For Li2TaO2 (P-3m1), the shear strain between [010] and [100] is varied until the mean nearest-neighbour distance comes to 1.917 Å within 0.001 Å. Runs use SIESTA 5.4.2 with vdW-DF-cx. The available settings are 0, +1.5, +3 and +4.5 %. Runs at other settings are not possible.

At +4.5 %, the first calculation gives 1.914 Å. The first run was made at an end of the range, and its value falls short of the target. This leaves settings on one side only, and +3 %, run next, gives 1.917 Å. This is within the tolerance, so the search ends.